Finding the pressure that gives ScAl2InN4 (P3m1) a wanted density

For ScAl2InN4 (P3m1) I look for the pressure that brings the density to 4.56 g/cm³ within 0.01 g/cm³. The runs are PBEsol calculations done in the unnamed code. Calculations can be done at 0, 1.5, 3 and 4.5 GPa and at no other settings.

Beginning with 1.5 GPa, I get 4.49 g/cm³.

The value so far is too low. Since pressure raises the density, I move to 3 GPa, which gives 4.53 g/cm³.

A straight line through the last two runs reaches the target at about 4.1 GPa. The nearest setting available is 4.5 GPa, which gives 4.56 g/cm³.

This is within the tolerance, so I stop here.